We search 11 crystals of 5 elements for an effective electron mass of 0.69 mₑ, within 0.02 mₑ, calculating one candidate at a time with PBE in CP2K. All calculations start from structures relaxed with PBEsol.

The following table gives each candidate with its minimum direct gap, taken from earlier calculations.

| candidate | structure | minimum direct gap (eV) |
|---|---|---|
| CaAlPbBiO6 | F-43m | 0.357 |
| LaScAlInO6 | I-4 | 1.976 |
| Ag2SiSnCO7 | P2_1/m | 1.786 |
| K2SiSnCO7 | P2_1/m | 3.330 |
| Mg2Cd2SiGeO8 | Imm2 | 1.750 |
| ZrTiGePbO6 | Pmm2 | 2.769 |
| BaMgHfTiO6 | F-43m | 1.566 |
| SiGe2CN4O2 | P1 | 3.942 |
| K2Li8NbSbO10 | P1 | 3.660 |
| YAl2Ga4InN8 | Pm | 1.522 |
| LaScAlBiO6 | I-4 | 2.284 |

The choice is guided by earlier results for crystals of 5 elements, in which a larger minimum direct gap mostly coincides with a larger effective electron mass.

For the first candidate, Ag2SiSnCO7, the effective electron mass comes out as 0.44 mₑ. The value is too low, so we turn to K2SiSnCO7, whose minimum direct gap is larger at 3.330 eV. Its result is 0.68 mₑ. This crystal satisfies the tolerance and is the one looked for, and the search concludes after two runs.